It was to be found which of 12 crystals that contain scandium reaches a band gap of 0.90 eV, within 0.10 eV. For this, the candidates were calculated one at a time with PBE, using CP2K. Structural relaxation had been carried out beforehand with PBEsol. The candidates are listed below together with their mean atomic mass, known from before.

| candidate | mean atomic mass (u) |
|---|---|
| Sc2AlInN4 (R-3m) | 36 |
| ScGaO3 (C2/m) | 33 |
| ScTaO4 (Cmmm) | 48 |
| ScNbGa2 (Pmm2) | 69 |
| Y2ScAlGaN5 (Cm) | 39 |
| LiScTaS4 (P2/m) | 52 |
| Sc2AlGaCd2O8 (Pm) | 39 |
| ScHfMn4 (F-43m) | 74 |
| ScGaB2N4 (P-42m) | 24 |
| Sc2Nb2Al3GaSb4 (Cm) | 76 |
| Sc2O3 (P-3m1) | 28 |
| CaScGa8 (C2/m) | 64 |

For crystals that contain scandium, a higher mean atomic mass has been found in earlier results to go mostly with a smaller band gap. The choice was guided by this.

A value of 0.00 eV was obtained for LiScTaS4, the first candidate.

Too low a result was obtained, and the next candidate, Y2ScAlGaN5, was picked for its lower mean atomic mass of 39 u. Its result is 0.92 eV.

The target of 0.90 eV is met within the tolerance, so this crystal is the one that was sought.